### A target density among crystals of space group I4/mmm

Among 11 crystals of space group I4/mmm, we look for a density of 4.9 g/cm³, within 0.1 g/cm³. Calculations with PBE in GPAW 26.7.0 handle one candidate at a time. The following table lists the known mean atomic mass of each candidate:

| candidate | mean atomic mass (u) |
|---|---|
| Al2Ga | 41.23 |
| BaSi2 | 64.50 |
| ZrPb3 | 178.21 |
| LaMn2Ge2 | 78.81 |
| BaC2 | 53.78 |
| MnBe12 | 12.54 |
| YCo2Ge2 | 70.41 |
| BaNi2As2 | 80.91 |
| Si2Sn | 58.29 |
| Y2Ga5In | 80.16 |
| Ce2TeO2 | 87.97 |

Earlier results for crystals of space group I4/mmm show a pattern. Those with a higher mean atomic mass mostly have a higher density. That helps steer the search. The search opens with LaMn2Ge2. Its density is 7.2 g/cm³. The result is too high. The next pick is Al2Ga, with a lower mean atomic mass of 41.23 u. It returns 4.0 g/cm³. A linear estimate from the last two results points to a mean atomic mass near 51.80 u. The closest remaining candidate is BaC2, with 53.78 u. Its result is 3.8 g/cm³. With BaC2, the value went the wrong way. The mean atomic mass clearly does not tell the whole story. We continue. A higher mean atomic mass should raise the result, so we calculate YCo2Ge2, with 70.41 u, and find 7.4 g/cm³. A straight line through the last two results puts the target at a mean atomic mass of about 58.86 u. Of the candidates left, Si2Sn comes nearest, at 58.29 u. It gives 4.9 g/cm³. That result is close enough to the target of 4.9 g/cm³. The search ends with this crystal.